## The pressure required for a chosen mean nearest-neighbour distance in NaMnPO4 (Pnma)

Our task is to locate the pressure that brings the mean nearest-neighbour distance of NaMnPO4 (Pnma) to 1.7270 Å, within 0.0020 Å, by means of MACE-MPA-0 calculations in MACE. Only the settings 0, 3, 6, 9 and 12 GPa may be used for runs. Intermediate values are not accessible.

A first calculation at 12 GPa gives a value of 1.7192 Å. Because pressure usually brings the atoms closer together, a result that is too low tells us on which side of the current setting to look. The next run uses 9 GPa and yields 1.7280 Å. The result therefore meets the target within the tolerance. In total, two runs were needed. Interpolated between the runs, the setting for exactly 1.7270 Å is about 9.34 GPa.